Finding the isotropic strain that gives SrTe (rock salt) a wanted shortest interatomic distance

We want to find the isotropic strain at which SrTe (rock salt) attains a shortest interatomic distance of 3.366 Å, to within 0.005 Å. This is done with a series of calculations using PBEsol in the unnamed plane-wave code. In answering it, we can draw only on calculations at -1, -0.5, 0 and +2 %, the settings at which runs are possible.

At 0 %, the initial run gives a value of 3.303 Å.

The result up to this point is too low. It is known that stretching the lattice lengthens the bonds, so the setting has to be shifted accordingly, and with +2 % the calculation gives 3.369 Å.

This meets the target: at +2 % the result is 3.369 Å, reached after two runs in all.

The runs, interpolated, put the setting for exactly 3.366 Å at approximately +1.909 %.